Search over pressure for ZrTiSe4 (P-4m2). Target lattice parameter c: 6.493 Å within 0.003 Å. Each run is a PBEsol calculation in VASP 6.6.1. The choice is limited to 0, 0.5, 1 and 2 GPa. Runs at other settings are not possible.

At 0 GPa, the first calculation gives 6.510 Å.

Current value: too high. Since pressure usually shortens the lattice parameters, the search moves toward 0.5 GPa. The run at 0.5 GPa gives 6.495 Å.

The target was 6.493 Å. This result is within the tolerance. No further runs are needed.